Calculations with PBE in VASP are used to locate the strain along [001] under uniaxial stress at which the density of Sn2Bi2O7 (Fd-3m) equals 8.220 g/cm³ to within 0.007 g/cm³. Runs are available only at -2, -1, 0, +1 and +2 %.

We begin at 0 % and obtain 8.206 g/cm³. Because stretching a crystal usually lowers its density, a value that is too low calls for a move toward −2 %. That run gives 8.276 g/cm³. The results at −2 % and 0 % lie on either side of the target. The run at −1 % in between gives 8.241 g/cm³. The search ends without a match. Results for −1 % and 0 %, adjacent settings, lie on either side of 8.220 g/cm³, both outside the tolerance. The nearest is 0 % at 8.206 g/cm³. Interpolating linearly gives about −0.4 %.